Looking through crystals that contain magnesium for a target band gap

We look for a crystal among 15 crystals that contain magnesium whose band gap is 4.97 eV, within 0.20 eV. The band gap is calculated with WC, using SIESTA, for one candidate after the other. The table below collects the mean nearest-neighbour distance of the candidates, taken from earlier calculations.

\begin{tabular}{lrr}
\hline
candidate & structure & mean nearest-neighbour distance (Å) \\
\hline
Mg2PdPt & Heusler & 2.728 \\
Mg3Cd3Se5S & P3m1 & 2.565 \\
Ba2MgB2O6 & R-3m & 1.707 \\
Mg8Si3Ge & Pm-3m & 2.755 \\
Mg2HgTe2Se & P3m1 & 2.726 \\
Mg3TeSe2 & P3m1 & 2.616 \\
Mg7Te5SeS & Cm & 2.661 \\
MgGa2Te4 & I-4 & 2.678 \\
Mg3SnSe4 & Pm-3m & 2.831 \\
MgCdO2 & P-4m2 & 2.051 \\
Mg3CdF8 & C2/m & 2.023 \\
MgCu2 & I4/mmm & 2.539 \\
Na4MgCd & I422 & 3.191 \\
MgGeSb2 & P3m1 & 2.688 \\
Mg3CdO4 & Cm & 2.012 \\
\hline
\end{tabular}

The choice of candidate is guided by earlier results for crystals that contain magnesium, in which a larger mean nearest-neighbour distance mostly came with a smaller band gap.

1. The first candidate is Na4MgCd, with a band gap of 0.00 eV.
2. The value lies below the target. We therefore choose a crystal with a smaller mean nearest-neighbour distance, namely Mg3CdF8 (2.023 Å), which gives 5.09 eV.

The search ends here, as this crystal matches what we were looking for.